# A target band gap among crystals that contain aluminium

The task is to find, among 11 crystals that contain aluminium, a crystal whose band gap is 3.947 eV to within 0.200 eV. Candidates are computed one by one with LDA in CP2K. We take the structures as relaxed with PBEsol, a separate method from the one behind the tabulated values.

The mean atomic mass is already known for every candidate and is listed below.

| candidate | structure | mean atomic mass (u) |
|---|---|---|
| AlGa3Sb4 | Pmm2 | 90.40 |
| AlIn2As3 | Cm | 80.23 |
| AlFeCo2 | Heusler | 50.17 |
| ScAl2BiO6 | I-42m | 40.39 |
| Cr4AlCuSe8 | F-43m | 66.45 |
| AlGa2In3N6 | P3m1 | 49.58 |
| Al3NiCu | P3m1 | 40.64 |
| YScAl2O6 | P-3m1 | 28.38 |
| Al4CoNi3 | Im-3m | 42.87 |
| AlGaO3 | R-3c | 28.94 |
| AlGaO3 | R32 | 28.94 |

Among crystals that contain aluminium, a higher mean atomic mass has mostly gone together with a smaller band gap in earlier results, and we use this to choose.

Our first choice is AlGa3Sb4. Its band gap is 0.223 eV. The value is below the target, so we turn to a crystal with a lower mean atomic mass. For Al4CoNi3, at 42.87 u, the result is 0.000 eV. The result for Al4CoNi3 runs against the guide and away from the target, which shows that the mean atomic mass alone does not settle the matter. The search continues. To bring the value up, we pick YScAl2O6, whose mean atomic mass of 28.38 u is lower. This yields 3.887 eV. So this crystal is the answer, matching 3.947 eV closely enough.